One candidate at a time, PBEsol calculations in VASP 6.6.1 give the density of states near the Fermi level of 9 films with (10-10) faces that contain hafnium, until one reaches 1.309 states/eV per atom within 0.030 states/eV per atom.

Earlier calculations provide the mean nearest-neighbour distances below for the candidates.

| candidate | crystal structure | film | mean nearest-neighbour distance (Å) |
|---|---|---|---|
| HfReSi(10-10) | P-62m | 6.0 Å | 2.537 |
| ScHf5(10-10) | P-62m | 4.8 Å | 2.941 |
| HfAlNi(10-10) | P-62m | 17.7 Å | 2.521 |
| Zr2HfN3(10-10) | P-3m1 | 5.5 Å | 2.073 |
| Hf2TiC3(10-10) | P-3m1 | 8.3 Å | 2.123 |
| ZrHf2CN2(10-10) | P-3m1 | 5.6 Å | 2.061 |
| HfTi2N3(10-10) | P-3m1 | 5.3 Å | 1.946 |
| ZrHf(10-10) | R-3m | 5.4 Å | 2.938 |
| HfNb3N4(10-10) | – | 10 Å, Hf at the surface | 2.158 |

The choice is guided by earlier results for films with (10-10) faces that contain hafnium: where the mean nearest-neighbour distance is larger, the density of states near the Fermi level is mostly higher as well.

We start with Zr2HfN3(10-10), which gives 0.501 states/eV per atom.

The result is too low. Next is ZrHf(10-10), whose mean nearest-neighbour distance is larger (2.938 Å), giving 1.313 states/eV per atom.

With the target of 1.309 states/eV per atom met within tolerance, this crystal ends the search. In total, two runs were made.